The task: find which of 10 sheets that contain iodine reaches an effective hole mass of 0.803 mₑ, within 0.030 mₑ, calculating one candidate at a time with r2SCAN+D3(BJ) in VASP.

Earlier calculations supply the following values of minimum direct gap:

```
candidate,form,minimum direct gap (eV)
MgI2,2 layers,4.662
MgZnI4,2 layers,2.721
BiI3,single layer,3.062
CdI2,4 layers,2.930
ZrIN,2 layers,1.717
BiTeI,single layer,2.229
PbI2,single layer,3.310
CuI,single layer,2.636
HgI2,2 layers,1.838
Hg3AsSe3SI,2 layers,1.549
```

The choice is guided by earlier results for sheets that contain iodine: where the minimum direct gap is larger, the effective hole mass is mostly larger as well.

The first result, for HgI2, is 0.767 mₑ. The value is too low, so BiTeI is tried next for its larger minimum direct gap of 2.229 eV. It gives 0.760 mₑ. The step to BiTeI went away from the target despite the rule of thumb. Since the minimum direct gap is not all that counts, the search goes on. With the result too low, the search moved to a larger minimum direct gap: CuI (2.636 eV), which gave 0.572 mₑ. The result for CuI moved away from the target, against the rule of thumb, so the minimum direct gap is not all that counts. The search goes on. Since the result is too low, the next candidate has a larger minimum direct gap. This is PbI2, at 3.310 eV, and it gives 1.205 mₑ. By a straight line through the last two points, the target lies at a minimum direct gap near 2.882 eV. The closest candidate left, CdI2 at 2.930 eV, yields 0.788 mₑ. The search therefore ends here with the crystal sought.